Task: find the share of P replaced by Ge at which the lattice parameter a of Al2PN (R3m) reaches 3.464 Å, within 0.002 Å. Each trial is a PET-OMat-S calculation in UPET. You may choose from 0, 7.69, 14.29 and 25 %, and no other settings are possible.

A first calculation at 25 % yields 3.423 Å. Since the starting setting was an extreme one and its result came out too low, the search can only move in one direction. Trying 14.29 % gives 3.437 Å. Continuing in the same direction, a run at 0 % yields 3.464 Å. The target of 3.464 Å is now met within the tolerance, and the search is complete.